### Biaxial strain in the (100) plane needed for a chosen band gap in Zr3N2O3 (Cmc2_1)

At which biaxial strain in the (100) plane does the band gap of Zr3N2O3 (Cmc2_1) reach 2.805 eV, within 0.010 eV? Calculations with PBEsol in VASP are used to find out. For this, the options are -2, -1, 0, +1 and +2 %, with nothing outside that list.

First up is 0 %, giving 2.771 eV. The result falls short of the target. To see which way to go, a second run at +1 % follows, giving 2.830 eV. No setting hits the target. 0 % and +1 % are neighbouring settings whose results bracket 2.805 eV, but neither is within tolerance. The closer one is +1 %, at 2.830 eV, and a straight line between the two results crosses 2.805 eV at about +0.6 %.